# Finding a target maximum atomic spin moment among crystals of space group I4/mcm

We have 10 crystals of space group I4/mcm. We want one whose maximum atomic spin moment is 1.0 μB, give or take 0.1 μB. The maximum atomic spin moment comes from PBE calculations in the unnamed code, one crystal after another. Each candidate's mean nearest-neighbour distance has been calculated before. The values are listed below.

```
candidate,mean nearest-neighbour distance (Å)
SrRuO3,2.11
CrSb2,2.85
SrMnF4,2.14
Co2B,2.13
MnGe2,2.55
Fe2B,2.14
ZnCuF4,1.97
CdCuF4,2.00
MnSn2,2.79
CaMnF4,2.13
```

For crystals of space group I4/mcm, a larger mean nearest-neighbour distance mostly means a larger maximum atomic spin moment. We use this to choose the next candidate.

We start with SrMnF4. The result is 4.1 μB.

This is too high. So the next crystal should have a smaller mean nearest-neighbour distance. We take ZnCuF4, with mean nearest-neighbour distance 1.97 Å. It gives 0.7 μB.

From a straight line through the two most recent points, a mean nearest-neighbour distance of about 1.99 Å is expected to meet the target. Among those left, CdCuF4 (2.00 Å) is nearest, and its result is 0.7 μB.

This is too low. So the next crystal should have a larger mean nearest-neighbour distance. We take SrRuO3, with mean nearest-neighbour distance 2.11 Å. It gives 1.0 μB.

This crystal meets the target of 1.0 μB. The search ends after four runs.